Using UPET 0.3.1 and PET-OMAD-S, we look for the biaxial strain in the (0001) plane at which the calculated mean nearest-neighbour distance of Si5Sn7 (P3m1) equals 2.552 Å, allowing a deviation of 0.001 Å. For this task, the runs have been set up at -3, -2, -1 and 0 % and at no other settings.

As a starting point we take 0 %, and the result is 2.576 Å. Our current result is too high, and we know that stretching a crystal usually moves its atoms apart. This tells us which side of the range to search, and the next run, with −1 %, gives 2.569 Å. A linear estimate from the last two runs puts the target at roughly −3.4 %. The nearest setting available is −3 %, which gives 2.552 Å. This is close enough to 2.552 Å, so the answer is −3 %, where we obtain 2.552 Å. The search took three runs.